The goal was to identify which of 8 crystals of four elements has an effective hole mass of 0.21 mₑ to within 0.05 mₑ. For this purpose, the effective hole mass was calculated with PBE in VASP, one candidate after another. The table below lists the minimum direct gap of each candidate, as known from earlier calculations.

\begin{tabular}{lr}
\hline
candidate & minimum direct gap (eV) \\
\hline
Y2ScAl2N5 (C2/m) & 1.500 \\
Mg2Cd2Te3Se (R3m) & 0.717 \\
YAlGa4N6 (Cm) & 2.111 \\
CsRbSn2I6 (P4/mmm) & 0.485 \\
La3Ge2N3O4 (I-4m2) & 0.920 \\
Sc4AlIn2N7 (R3m) & 1.730 \\
KScHg2F8 (Cm) & 2.491 \\
KNaH2S2 (Pm) & 2.888 \\
\hline
\end{tabular}

Earlier results for crystals of four elements show that those with a larger minimum direct gap mostly also have a larger effective hole mass, and this trend guided the choice among the candidates.

The search started with KScHg2F8, whose effective hole mass comes out as 3.14 mₑ.

This is above the target, so we turned to a crystal with a smaller minimum direct gap, namely Mg2Cd2Te3Se (0.717 eV), which gives 0.29 mₑ.

A straight line through the last two results puts the target at a minimum direct gap of about 0.667 eV. Of those left, CsRbSn2I6 comes nearest (0.485 eV), and it gives 0.05 mₑ.

Taken together with the rule that guided the search, the results so far place the desired crystal at a minimum direct gap between 0.485 eV and 0.717 eV. None of the candidates that remain untried falls within this interval, so the search ends here without a match. The closest value obtained was that of Mg2Cd2Te3Se, at 0.29 mₑ.